I look for an electron affinity of 5.119 eV, within 0.060 eV, among 11 sheets that contain arsenic. The calculations are done with PBE in GPAW 26.7.0, one crystal at a time.

Earlier calculations give me the band gap for each candidate, as follows.

| candidate | band gap (eV) |
|---|---|
| As4Se5S | 1.81 |
| BAs | 0.76 |
| AsI3 | 2.25 |
| SiGe5As3P3 | 1.52 |
| BiAsS3 | 1.01 |
| Bi2As2TeSe3S2 | 0.32 |
| SiAs | 1.71 |
| Bi2As4Te3Se6 | 0.70 |
| GeAs | 1.41 |
| SiGeAsP | 1.62 |
| As4SeS5 | 2.15 |

Within sheets that contain arsenic, earlier results point to a trend: the band gap and the electron affinity mostly move in opposite directions. I choose the next candidate with this in mind. Starting with AsI3, I get 4.046 eV. Too low, then. I move to BiAsS3, whose band gap is smaller at 1.01 eV, and get 5.163 eV. That is within the tolerance, so this is the crystal I was looking for.